Question: at which thickness of a film with (110) faces does the surface energy of GaAs (zinc blende) reach 0.439 J/m², within 0.007 J/m²? Calculations with PBE in Quantum ESPRESSO answer it. We can run at 4.1, 8.2, 12.2 and 16.3 Å only.

Starting at 12.2 Å gives 0.567 J/m².

This is above the target. With a single run the direction is unclear, so 16.3 Å is tried next: 0.570 J/m².

The last step moved away from the target, so the search turns to 4.1 Å, on the other side. It gives 0.437 J/m².

The result is within tolerance, which ends the search after three runs.